Which biaxial strain in the (001) plane gives AlNiPtAs (Pmn2_1) a density of 9.944 g/cm³, within 0.005 g/cm³? We answer this with PET-MAD-S 1.6 calculations in UPET. We restrict the search to -0.75, 0, +0.75 and +1.5 %, since these are the only settings at which a run is possible.

Our first setting is 0 %. It gives 10.008 g/cm³.

So far the result is too high. We know that stretching a crystal usually lowers its density. This points us to +1.5 %, and the run there gives 9.945 g/cm³. The result matches 9.944 g/cm³ within the tolerance, which ends the search.